The search varies the biaxial strain in the (100) plane until the mean nearest-neighbour distance of TaNbAl2O8 (Cm) matches 1.8495 Å within 0.0010 Å, using PBEsol in VASP. Runs are possible at -3, -2, -1 and 0 % only.

At 0 %, the first calculation gives 1.8643 Å. The value so far is too high. Since stretching a crystal usually moves its atoms apart, the search moves to -1 %, which gives 1.8572 Å. A straight line through the two latest results meets the target near -2.1 %. The closest available setting is -2 %, which gives 1.8493 Å. With this result inside the tolerance, the search concludes after three runs.

The following table gives all runs in the order in which they were made.

| strain (%) | mean nearest-neighbour distance (Å) |
|---|---|
| 0 | 1.8643 |
| -1 | 1.8572 |
| -2 | 1.8493 |